We're looking through 12 crystals of space group P4/mmm for a formation energy of -3.06 eV/atom, with a tolerance of 0.10 eV/atom. The formation energy of each candidate is calculated with PBE in VASP as we go.

What we have to start with is the mean atomic mass of each one:

| candidate | mean atomic mass (u) |
|---|---|
| Ni3PtSi8 | 49.65 |
| Lu5Fe15C4 | 73.36 |
| CaRuSeO2 | 50.42 |
| TaAlSn2O6 | 54.13 |
| Ba2TiSnO6 | 53.72 |
| RuWN2 | 78.23 |
| Mn2FePt9 | 160.12 |
| Mn2CdNi | 70.24 |
| CaSn2Pb | 121.17 |
| Cs2LiGaI6 | 110.39 |
| Al2GaNi4Ge | 53.89 |
| Ba2NaLaTi4O12 | 41.00 |

We can lean on earlier results here. For crystals of space group P4/mmm, a higher mean atomic mass mostly comes with a higher formation energy.

The first candidate is CaSn2Pb, and it gives -0.36 eV/atom. That is too high, so a crystal with a lower mean atomic mass comes next: Ba2NaLaTi4O12, with a mean atomic mass of 41.00 u. It gives -3.06 eV/atom. So this is the crystal we were looking for.